Picking one of the crystals that contain strontium by its formation energy

I searched 10 crystals that contain strontium for one with a formation energy of -0.9209 eV/atom, allowing 0.1000 eV/atom either way. The formation energy of each candidate came from a separate PBEsol calculation in VASP 6.6.1.

The mean atomic mass of every candidate was known beforehand. Here it is:

```
candidate   structure  mean atomic mass (u)
SrVSi2Sn2        Amm2                  72.0
Sr2MnWO6        Fm-3m                  51.0
SrMgF4         P4/nmm                  31.3
Sr3ZrTi2O9     P4/mmm                  39.6
Ba2SrRuSe6        R-3                  93.7
Ba2SrZr3O9       Pmm2                  52.0
BaSrZr2O6        Cmmm                  50.3
BaSrPt2As2      P-3m1                 127.5
SrGe2O5           P-1                  39.1
Sr2ReGeO6       P-3m1                  53.0
```

Among crystals that contain strontium, a higher mean atomic mass has mostly gone with a higher formation energy in earlier results. I used that to guide the choice.

For the first run I took Sr2MnWO6, and the result is -2.5331 eV/atom. That is too low, so the next candidate should have a higher mean atomic mass: Ba2SrRuSe6, with a mean atomic mass of 93.7 u. It gives -1.0528 eV/atom. The value is too low. Going to a higher mean atomic mass leads to BaSrPt2As2 at 127.5 u, which gives -0.9764 eV/atom. This crystal is the answer, since its result is within the tolerance of the target.